The task is to find the biaxial strain in the (001) plane at which CdSnSeS (Pm) has a mean nearest-neighbour distance of 2.77 Å, within 0.01 Å, using rev-vdW-DF2 in VASP. Calculations are available only at -3, -1.5, 0, +1.5 and +3 %.

The first result, at 0 %, is 2.73 Å. The value is too low. With one run the direction is unknown, so a second is made at -1.5 %, giving 2.77 Å. That lies close enough to the target of 2.77 Å, and the search stops here.